Screening crystals of space group I-4m2 by band gap

Using HSE06@PBE in GPAW 26.7.0, we calculate the band gap of 9 crystals of space group I-4m2 one at a time until one reaches 2.030 eV, within 0.100 eV. All structures here are relaxed beforehand with PBE. Below we list the mean atomic mass of the candidates, known beforehand.

| candidate | mean atomic mass (u) |
|---|---|
| Zn2CdO3 | 48.53 |
| YTaSi2O8 | 37.83 |
| Al2GaAs2P | 50.75 |
| RbAlH4 | 19.41 |
| AlIn2P3 | 58.26 |
| YTaSiGeO8 | 41.55 |
| Ga3As2P | 65.00 |
| Si4SnC5 | 29.11 |
| TaSi2SbO8 | 40.57 |

Among crystals of space group I-4m2, a higher mean atomic mass mostly goes with a smaller band gap, according to earlier results. This guides our next pick. For AlIn2P3, our first candidate, the band gap is 1.863 eV. We need a higher value, so we choose Al2GaAs2P, with a lower mean atomic mass of 50.75 u. Its result is 2.034 eV. With this crystal the search is complete after two runs, since it is the one we are looking for.